This section describes a search for the share of Zr replaced by Sn that brings the lattice parameter c of ZrO2 (P4_2/nmc) to 5.11 Å, with a tolerance of 0.02 Å. All runs use LDA in CP2K. Runs are restricted to the settings 0, 25, 50, 75 and 100 %.

The search is started at 100 %, where 5.42 Å is found.

Because the first run was placed at the end of the available range and its value was too high, the search is restricted to the settings on one side. The next run uses 50 %, and 5.25 Å is obtained.

From a linear estimate based on the last two results, the target is expected near 9 %. The closest setting that can be used is 0 %, where 5.11 Å is obtained.

With this result inside the tolerance, the search is complete after three runs.